# Locating a prescribed transverse speed of sound among crystals of space group P-3m1

The task is to identify, among 15 crystals of space group P-3m1, one with a transverse speed of sound of 1.0 km/s within 0.1 km/s. Calculations with PET-MAD-S 1.6 in UPET are carried out for one candidate at a time.

The search can draw on the mean atomic mass, which is known for each candidate and listed below.

| candidate | mean atomic mass (u) |
|---|---|
| La3CdHg2 | 155.05 |
| CaCd2As2 | 82.95 |
| NaLiNb2O4 | 34.97 |
| P3Se2S | 47.15 |
| Nb4Si2CN | 56.73 |
| TaNbN2 | 75.47 |
| SrAl2Ga2 | 56.21 |
| CuAu3Sn4 | 141.16 |
| CaAg2S2 | 63.99 |
| RbKZrF6 | 36.64 |
| KTiS2 | 37.77 |
| Ba2Ag2BiSb | 136.86 |
| YAl2N3 | 30.82 |
| SiSn5 | 103.61 |
| Zr2HfN3 | 67.16 |

For crystals of space group P-3m1, a higher mean atomic mass has mostly been accompanied by a lower transverse speed of sound in earlier results. This relation is used to direct the search. The first candidate is P3Se2S, whose transverse speed of sound comes out as 2.3 km/s. The last result is too high, so a crystal with a higher mean atomic mass was taken next: CaCd2As2, with a mean atomic mass of 82.95 u. It gave 2.3 km/s. The result lies above the target. Accordingly, Ba2Ag2BiSb was selected, whose mean atomic mass of 136.86 u is higher. Its calculation yielded 1.9 km/s. Since the value exceeds the target, the next candidate was chosen with a higher mean atomic mass. This is La3CdHg2, at 155.05 u, and the result was 1.1 km/s. La3CdHg2, with a result of 1.1 km/s, fulfils the target, and the search is complete.